This page tracks a search: what biaxial strain in the (001) plane brings the mean nearest-neighbour distance of KCdSb (P4/nmm) to 3.10 Å, to within 0.01 Å? The calculations use PBEsol in VASP 6.6.1. The workflow accepts only -3, -2, -1 and 0 % as settings, so the answer has to come from this list.

Our first run uses 0 % and returns 3.15 Å. So far the result is too high. We know that stretching a crystal usually moves its atoms apart, so the next run uses -2 % and gives 3.12 Å. From the last two runs, a linear estimate gives about -3.3 %. The nearest setting we can use is -3 %, and it gives 3.10 Å. This lies within the tolerance, so the search stops here after three runs.

For reference, the next table shows each run from this page in the order in which it was made.

<table>
<tr><th>strain (%)</th><th>mean nearest-neighbour distance (Å)</th></tr>
<tr><td>0</td><td>3.15</td></tr>
<tr><td>-2</td><td>3.12</td></tr>
<tr><td>-3</td><td>3.10</td></tr>
</table>